## Matching a required density of states near the Fermi level within a set of films with (11-20) faces

Which of 10 films with (11-20) faces reaches a density of states near the Fermi level of 0.26 states/eV per atom within 0.02 states/eV per atom? I address this with PBE calculations in Quantum ESPRESSO, one candidate after another.

For each candidate, earlier calculations provide the mean nearest-neighbour distance, which I list below.

| candidate | crystal structure | film | mean nearest-neighbour distance (Å) |
|---|---|---|---|
| MoSi3C4(11-20) | P3m1 | 7.8 Å | 1.86 |
| ZrTiCS(11-20) | R3m | 5.0 Å | 2.25 |
| LaCuAg(11-20) | P-6m2 | 9.2 Å | 2.80 |
| ZrHfN2(11-20) | P-6m2 | 9.5 Å | 2.19 |
| NbWCN(11-20) | P3m1 | 8.8 Å | 2.13 |
| TiTaAlC(11-20) | R3m | 4.6 Å | 2.24 |
| AgAu2Pd(11-20) | P-6m2 | 4.3 Å | 2.77 |
| Ti2CN(11-20) | P-3m1 | 9.0 Å | 2.05 |
| ScVC2(11-20) | R-3m | 6.1 Å | 1.99 |
| Nb2C(11-20) | CdI2 type | 4.7 Å | 2.10 |

Since earlier results for films with (11-20) faces mostly pair a larger mean nearest-neighbour distance with a higher density of states near the Fermi level, I use the mean nearest-neighbour distance to pick which candidate to try.

The first candidate is TiTaAlC(11-20), for which I obtain 0.60 states/eV per atom. With the result above the target, I move to MoSi3C4(11-20), whose mean nearest-neighbour distance of 1.86 Å is smaller. The calculation gives 0.27 states/eV per atom. This crystal matches the target of 0.26 states/eV per atom within the tolerance, so it is the one I was looking for. The search took two runs.